## Searching crystals that contain molybdenum for a chosen electron–phonon coupling constant

The search ran over 10 crystals that contain molybdenum, looking for an electron–phonon coupling constant of 0.763 within 0.020. Candidates were calculated one after another with r2SCAN in the unnamed code. The table below gave the Fermi velocity for every candidate, taken from earlier calculations.

| candidate | structure | mean Fermi velocity (×10⁵ m/s) |
|---|---|---|
| NbWMo2 | P4/mmm | 7.5 |
| Mo2SbP | P-6m2 | 5.0 |
| Ta2Mo | I4/mmm | 5.0 |
| TaMo3 | Fm-3m | 7.2 |
| NiMo3 | Cu3Au type | 5.5 |
| Ta3Mo | P4/mmm | 5.6 |
| TiTaMo2 | P4mm | 4.5 |
| TiMo3 | Fm-3m | 5.7 |
| TiIrWMo | F-43m | 3.8 |
| NbMo3 | P4/mmm | 7.4 |

The choice was guided by earlier results for crystals that contain molybdenum, where those with a higher Fermi velocity mostly had a smaller electron–phonon coupling constant. The first candidate was NiMo3, and its electron–phonon coupling constant came out as 0.599. With the result below the target, we chose TiTaMo2, which had a lower Fermi velocity at 4.5 ×10⁵ m/s, and got 0.659. The value was too low. Next came TiIrWMo, a crystal with a lower Fermi velocity (3.8 ×10⁵ m/s), and it gave 0.759. So this was the crystal we had been looking for.